The aim here is to find the biaxial strain in the (010) plane at which the density of W4Si5Ge3 (Cm) reaches 10.615 g/cm³, within 0.030 g/cm³. The calculations use PBEsol in GPAW. Only the settings 0, +1.2, +2.4 and +3.6 % were available for the calculations.

Starting with 0 %, we get 10.826 g/cm³. The value so far is too high. Since stretching a crystal usually lowers its density, the next setting should lie on the side that corrects this, so we try +1.2 %, which gives 10.615 g/cm³. That is close enough to the target of 10.615 g/cm³, and the search stops after two runs.